**Search over share of In replaced by Ga for a target Poisson's ratio in InP (zinc blende)**

At which share of In replaced by Ga does the Poisson's ratio of InP (zinc blende) come to 0.2771, within 0.0030? Calculations with PBE in Quantum ESPRESSO 7.5 give the answer. Results can be looked up for the settings 0, 25, 50, 75 and 100 %, but not for any intermediate setting.

At 75 %, the first run gives 0.2448. The result is below the target. A single run does not tell us the direction, so a second one follows at 25 %, giving 0.2686. A straight line through the two latest points meets the target at roughly 7 %, so the next run is at the nearest available setting, 0 %. It yields 0.2781. The result lies within the tolerance, and no further runs are needed.

For reference, all of these runs are collected in the following table, in the order they were carried out.

| share replaced (%) | Poisson's ratio |
|---|---|
| 75 | 0.2448 |
| 25 | 0.2686 |
| 0 | 0.2781 |